# Tuning the density of GaAs (Pm-3n) through the pressure

To find the pressure at which GaAs (Pm-3n) attains a density of 4.55 g/cm³, within 0.04 g/cm³, we performed a series of PBE calculations with the unnamed plane-wave code. Since runs are possible only at -2, -1, 0, 0.7, 1.5, 3, 5, 7.5 and 10 GPa, the answer is restricted to these values.

An initial calculation at 1.5 GPa yields 4.18 g/cm³. It is known that pressure raises the density. As the current result was too low, this pointed to 5 GPa as the next setting, and the run there gave 4.42 g/cm³. Drawing a straight line through the last two points suggests that the target is reached at roughly 6.90 GPa. At the nearest available setting, 7.5 GPa, the calculation yields 4.58 g/cm³. The result is thus within the tolerance, and the search concluded after three runs in total.